Screening crystals of space group P6/mmm by density of states near the Fermi level

Using PBEsol in PySCF 2.15.1, we calculate the density of states near the Fermi level of 10 crystals of space group P6/mmm one after the other until one of them comes within 0.020 states/eV per atom of 0.306 states/eV per atom. All structures used here were first relaxed with r2SCAN.

We start from the known mean atomic mass of each candidate, listed here.

| candidate | mean atomic mass (u) |
|---|---|
| WSi2 | 80.0 |
| GaSb | 95.7 |
| AlB2 | 16.2 |
| SiSb | 74.9 |
| RhPb | 155.1 |
| LuB2 | 65.5 |
| SnSb | 120.2 |
| HfB2 | 66.7 |
| PbSb | 164.5 |
| BaPt5 | 185.5 |

For crystals of space group P6/mmm, earlier calculations show that the density of states near the Fermi level is mostly higher where the mean atomic mass is higher. We made use of this trend when choosing candidates.

The search begins with BaPt5. Its density of states near the Fermi level is 0.629 states/eV per atom. To bring the value down, we take WSi2, which has a lower mean atomic mass (80.0 u). This gives 0.424 states/eV per atom. A straight-line estimate through the latest two results gives a mean atomic mass of about 19.3 u. Of the candidates not yet calculated, AlB2 lies nearest, at 16.2 u, and yields 0.123 states/eV per atom. The next candidate is chosen with a straight line through the last two results, which meets the target at a mean atomic mass of about 55.0 u. This is closest to LuB2 (65.5 u), which gives 0.293 states/eV per atom. This is within the tolerance of the target value, so this crystal is the one we wanted and no further candidates need to be checked.